We calculate the density of 8 crystals of space group P6_3mc one by one with PBE in the unnamed plane-wave code until one reaches 9.96 g/cm³ within 0.10 g/cm³.

Below, we list the mean atomic mass of each candidate, available before the search.

```
candidate  mean atomic mass (u)
Si7N                      26.33
Pb                       207.20
ZnCd2S3                   64.40
Zn3Se2S                   64.36
Si5Ge                     35.51
Zn2CdO3                   48.53
Li2B3                      9.26
Mg2CdSe3                  66.32
```

Earlier results for crystals of space group P6_3mc show that those with a higher mean atomic mass mostly have a higher density, and this guides the choice.

First we calculate ZnCd2S3 and obtain 4.45 g/cm³. The result is too low, so we move to a crystal with a higher mean atomic mass: Pb, with 207.20 u. It gives 9.89 g/cm³. With this result the crystal matches 9.96 g/cm³, and the search stops after two runs.